**Search over pressure for a target lattice parameter b in LuYSi2O7 (C2)**

Using GPAW 26.7.0 with PBEsol, runs for LuYSi2O7 (C2) at different values of pressure are made until the lattice parameter b comes within 0.01 Å of 8.84 Å. Runs can be done at 0, 1.5, 3, 4.5 and 6 GPa only.

The search starts at 0 GPa, which gives 8.89 Å. Result too high at this point. It is known that pressure usually shortens the lattice parameters. Following that, 3 GPa was tried and gave 8.80 Å.

A straight line through the last two runs reaches the target near 1.7 GPa. The nearest available setting is 1.5 GPa, which gives 8.84 Å. That is within tolerance, so the search stops here.

Below is the full list of runs, kept in the order in which they were done.

| pressure (GPa) | b (Å) |
|---|---|
| 0 | 8.89 |
| 3 | 8.80 |
| 1.5 | 8.84 |